Goal: find the pressure at which HfWO5 (I4mm) has a lattice parameter c of 8.95 Å within 0.03 Å, using PET-MAD-S 1.6 calculations in UPET. Sampling is restricted to 0, 3, 6 and 9 GPa, with nothing in between.

The search begins at 0 GPa, with a result of 9.56 Å. Next is 6 GPa, chosen because pressure usually shortens the lattice parameters and the value so far is too high. It gives 9.19 Å.

A straight line through the last two runs reaches the target at about 9.9 GPa. The nearest available setting, 9 GPa, gives 8.96 Å. The target of 8.95 Å is met within the tolerance, and the search is complete after three runs.